### Tuning the volume per atom of ZrHf2TiN4 (P2/m) by biaxial strain in the (001) plane

The aim is to find the biaxial strain in the (001) plane at which the volume per atom of ZrHf2TiN4 (P2/m) reaches 10.89 Å³, within 0.03 Å³. Calculations with PBEsol in GPAW 26.7.0 are used to answer this. Runs can be carried out at -2, -1, 0, +1 and +2 %, and at no other settings.

For the first run, at 0 %, the value obtained is 11.06 Å³. It is known that stretching a crystal usually gives it more volume. With the current value too high, the search therefore continues at -1 %, where the result is 10.94 Å³. The direction of the last step was correct, but the target was not reached. Continuing to -2 % gives 10.81 Å³. The target 10.89 Å³ falls between the results for -2 % and -1 %, which are adjacent settings. Both miss the tolerance. Closest: -1 %, at 10.94 Å³. A straight line between the two results crosses the target near -1.4 %.